**The strain along [001] under uniaxial stress required for a set mean nearest-neighbour distance in Mg3Cu5 (C222)**

Exercise: at which strain along [001] under uniaxial stress does the mean nearest-neighbour distance of Mg3Cu5 (C222) reach 2.587 Å, within 0.003 Å? We answer this with PET-MAD-S 1.6 calculations in UPET. Consider only -2, -1, 0, +1 and +2 %, since runs at any other setting are not possible here.

We begin at 0 % and obtain 2.624 Å. The current result is too high. It is known that stretching a crystal usually moves its atoms apart. The search therefore moves to -1 %, which gives 2.609 Å. Drawing a straight line through the last two results puts the target near -2.5 %. The closest setting available is -2 %. It gives 2.586 Å. Since this agrees with the target 2.587 Å within the tolerance, the search stops here.